**Finding the pressure that gives LiCdH2 (P4/mmm) its target density**

The question for LiCdH2 (P4/mmm) is at which pressure its density reaches 4.63 g/cm³, within 0.04 g/cm³. We are answering it with r2SCAN+D3(BJ) calculations in VASP. Runs are only possible at 0, 2.5, 5 and 10 GPa.

We started at 0 GPa and got 4.39 g/cm³.

Our current value is too low, and pressure raises the density. That tells us which side to search, so the next setting was 5 GPa, giving 4.77 g/cm³.

A linear estimate from the last two runs points to about 3.2 GPa. The nearest available setting is 2.5 GPa, and it gives 4.60 g/cm³.

This is close enough to the target of 4.63 g/cm³, and we stop after three runs.